Finding the strain along [1-100] under uniaxial stress at which W3Te4Se2 (P3m1) reaches a target uniaxial stress

For W3Te4Se2 (P3m1), the strain along [1-100] under uniaxial stress is sought at which the uniaxial stress equals -1.16 GPa to within 0.20 GPa. The runs use rev-vdW-DF2 in VASP. Calculations can be done at -1.6, -0.8, +0.8 and +1.6 % and at no other setting.

The first value, obtained at +0.8 %, is 1.11 GPa. It is known that more stretching needs more tensile stress. With the current value too high, the search continues at -1.6 %, which yields -2.39 GPa. A linear estimate from the last two runs puts the target at about -0.76 %. The nearest available setting, -0.8 %, gives -1.16 GPa. This agrees with -1.16 GPa to within the tolerance, and the search is complete.